Sought: one of 11 crystals that contain antimony with a density of 7.179 g/cm³, within 0.100 g/cm³. Candidates are calculated one at a time with HSE06 in the unnamed plane-wave code.

Each candidate is listed with its known mean atomic mass:

```
candidate            mean atomic mass (u)
Ga4GeSb2Te (I-42m)                   90.3
Ga4SbP3 (P-43m)                      61.7
Ga6SbAs4P (P3m1)                     72.6
Ni4CuSn2Sb (I4/mmm)                  82.2
GaAlSb2 (I-42d)                      85.1
Ga3BSb3N (Cm)                        74.9
InSb (P4/nmm)                       118.3
ScSbO3 (R3m)                         42.9
SnSb (Pmma)                         120.2
ScSbS2 (C2/c)                        57.7
BaSrAgSbO6 (I-4)                     55.1
```

Within crystals that contain antimony, earlier results show mean atomic mass and density mostly rising together, a higher mean atomic mass with a higher density. This guides the search. Starting with ScSbS2 gives a density of 4.049 g/cm³. The value falls short of the target, so the next candidate has a higher mean atomic mass. SnSb, at 120.2 u, gives 7.132 g/cm³. This meets the target within the tolerance, so the search ends here with this crystal.